We seek, among 11 crystals that contain indium, one with a mean nearest-neighbour distance of 2.4514 Å (tolerance 0.0500 Å). Candidates are calculated one by one with MACE-MPA-0 in MACE.

The mean atomic mass, already known for each candidate, is listed below.

| candidate | mean atomic mass (u) |
|---|---|
| LuIn3 (Cu3Au type) | 129.86 |
| MgZnIn4O8 (F-43m) | 48.35 |
| InTl (Imma) | 159.60 |
| InSn3 (I-42d) | 117.74 |
| AlIn4As3P2 (R3m) | 77.30 |
| Lu2GaInO6 (P-3m1) | 63.05 |
| AlGa2InAs4 (P3m1) | 72.62 |
| La2GaInO6 (R-3) | 55.84 |
| In4As3P (I-42m) | 89.38 |
| InB5As6 (Cm) | 51.53 |
| YGa2InO6 (P-3m1) | 43.92 |

In earlier results for crystals that contain indium, the mean atomic mass and mean nearest-neighbour distance mostly rise together, a higher mean atomic mass going with a larger mean nearest-neighbour distance. This shapes the choice.

1. Starting with Lu2GaInO6, the calculated mean nearest-neighbour distance is 2.1513 Å.
2. The result is too low, so a crystal with a higher mean atomic mass comes next: In4As3P, with a mean atomic mass of 89.38 u. It gives 2.6222 Å.
3. A linear estimate from the last two results gives a mean atomic mass of roughly 79.83 u. The closest remaining candidate is AlIn4As3P2, at 77.30 u, which gives 2.5629 Å.
4. Since the value exceeds the target, we choose a lower mean atomic mass: AlGa2InAs4 (72.62 u), which gives 2.5078 Å.

Conclusion: the search, which took four runs, did not turn up a suitable crystal. By the guiding rule and the values obtained, the mean atomic mass ought to lie between 63.05 u and 72.62 u. No untried candidate is in that range. The result nearest to it came from AlGa2InAs4, at 2.5078 Å.